Using GPAW with r2SCAN+D3(BJ), we calculate the density of 14 crystals of two elements, one at a time, looking for a value of 7.328 g/cm³ within 0.300 g/cm³. The table below lists the mean atomic mass of each candidate, which is already known.

<table>
<tr><th>candidate</th><th>mean atomic mass (u)</th></tr>
<tr><td>SnO2 (Fd-3m)</td><td>50</td></tr>
<tr><td>GaS (R3m)</td><td>51</td></tr>
<tr><td>SnF4 (I4/mmm)</td><td>39</td></tr>
<tr><td>TaS2 (R-3m)</td><td>82</td></tr>
<tr><td>PdSe2 (CdI2 type)</td><td>88</td></tr>
<tr><td>HgS (P3_121)</td><td>116</td></tr>
<tr><td>GeP (R3m)</td><td>52</td></tr>
<tr><td>AuCl (P4_2/ncm)</td><td>116</td></tr>
<tr><td>SnBr4 (P-43m)</td><td>88</td></tr>
<tr><td>SrAu5 (P6/mmm)</td><td>179</td></tr>
<tr><td>MgO (rock salt)</td><td>20</td></tr>
<tr><td>CdAg (CsCl type)</td><td>110</td></tr>
<tr><td>PdSe2 (Fd-3m)</td><td>88</td></tr>
<tr><td>MgAu (CsCl type)</td><td>111</td></tr>
</table>

Previous work on crystals of two elements shows that a higher mean atomic mass mostly comes with a higher density, which gives us a sensible order in which to try the candidates.

We start with SnF4. Its density is calculated to be 5.058 g/cm³. This is too low, so the next candidate should have a higher mean atomic mass: TaS2, with 82 u. It gives 6.890 g/cm³. Too low. A higher mean atomic mass should help, so PdSe2 (CdI2 type) is next, with a mean atomic mass of 88 u. It gives 7.415 g/cm³. The target of 7.328 g/cm³ is met within the tolerance, so this is the crystal we wanted.